The target is a change in volume per atom of 0.784 %, within 0.100 %. The candidates are 8 yttrium-doped crystals. Each run uses r2SCAN in the unnamed code on one candidate.

The following table gives the distance to the site's neighbours of each candidate. The values come from earlier calculations.

| candidate | crystal structure | defect | mean distance to neighbours (Å) |
|---|---|---|---|
| Ba5Ga5Sn | P-6m2 | Y-doped, cell of 33 atoms | 3.46 |
| Mg2Zn3CdO6 | Cm | Y-doped, cell of 36 atoms | 2.14 |
| ThSiO4 | I4_1/amd | Y-doped, cell of 48 atoms | 2.39 |
| CaRuO3 | P6_322 | Y-doped, cell of 30 atoms | 2.29 |
| W | bcc | Y-doped, cell of 32 atoms | 2.83 |
| Sc4Zn2CuIr | R-3m | Y-doped, cell of 32 atoms | 2.93 |
| NbN | WC type | Y-doped, cell of 36 atoms | 2.33 |
| CuScO2 | P6_3/mmc | Y-doped, cell of 32 atoms | 2.23 |

The choice of candidates is guided by earlier results. For yttrium-doped crystals, those with a larger distance to the site's neighbours mostly have a smaller change in volume per atom.

A first calculation for Y-doped Ba5Ga5Sn yields a change in volume per atom of -2.374 %.

The target is higher than this. A smaller distance to the site's neighbours is needed. Y-doped W, with 2.83 Å, yields 1.450 %.

A linear estimate gives about 2.94 Å for the distance to the site's neighbours. Among the remaining crystals, Y-doped Sc4Zn2CuIr at 2.93 Å is nearest. It gives 1.415 %.

The search ends without a match. The results so far place the wanted distance to the site's neighbours between 2.93 Å and 3.46 Å. None of the untried candidates has a distance to the site's neighbours in that range. The closest result is that of Y-doped Sc4Zn2CuIr, at 1.415 %. The search used three runs in total.